Which of 12 crystals of four elements has an effective hole mass of 1.100 mₑ, within 0.070 mₑ? The effective hole mass is determined for one candidate at a time with VASP using revTPSS. All crystals were first relaxed at the PBE level, and these structures were then used throughout. The table below lists the band gap of each candidate, taken from earlier calculations.

```
candidate   structure  band gap (eV)
Sc2AlInN4          Cm           1.33
LiAgBrCl       P4/mmm           1.19
Al2GaBN4         P3m1           3.24
Li2GeTeO6          R3           1.93
AlGaBP3        C222_1           1.19
Pb3TeSeS           Cm           0.57
LaYAl2O6        P-3m1           3.37
La3Si2N3O4       Immm           0.92
SiGe2SnO8        P2/m           1.58
MnSiCO             Cm           1.34
GeSnPb2Cl8         Pm           2.98
LaLuY2O6         P3m1           4.02
```

Since earlier results for crystals of four elements show that those with a larger band gap mostly have a larger effective hole mass, the band gap of each candidate offered a guide to where its effective hole mass would lie.

1. Calculated first, Pb3TeSeS has an effective hole mass of 0.261 mₑ.
2. Since the target is undershot, the next candidate is Li2GeTeO6, whose band gap is larger at 1.93 eV, and it returns 2.014 mₑ.
3. The value lies above the target, which points to a candidate whose band gap is smaller. For La3Si2N3O4, with 0.92 eV, the result is 0.916 mₑ.
4. Because the last value is too low, LiAgBrCl is chosen next for its larger band gap of 1.19 eV, yielding 0.576 mₑ.
5. With LiAgBrCl the search moves away from the target, which indicates that the band gap alone does not decide the outcome. As the result falls short of the target, the search turns to a crystal with a larger band gap, namely SiGe2SnO8 (1.58 eV), and obtains 1.413 mₑ.
6. A straight line through the last two points indicates a band gap of about 1.43 eV, and MnSiCO, whose band gap of 1.34 eV is the nearest among the rest, returns 1.136 mₑ.

This value matches the target of 1.100 mₑ within the tolerance, so this crystal is the one sought.